**Finding the biaxial strain in the (001) plane at which AlGaB2N4 (Cm) reaches a chosen in-plane stress**

Problem: at which biaxial strain in the (001) plane does the in-plane stress of AlGaB2N4 (Cm) reach −14.041 GPa, within 1.000 GPa? We answer this with PET-OMAD-S+D3(BJ) calculations in UPET. Calculations are available only at the following settings: -2.4, -1.2, +1.2 and +2.4 %.

At +2.4 %, the first result is 11.401 GPa.

So far the result is too high. We know that more stretching needs more tensile stress. Following that, the next run uses +1.2 % and yields 5.967 GPa.

The linear estimate from the last two runs is about −3.2 %. Taking the nearest setting, −2.4 %, we find −14.084 GPa.

With this result inside the tolerance, the search ends after three runs.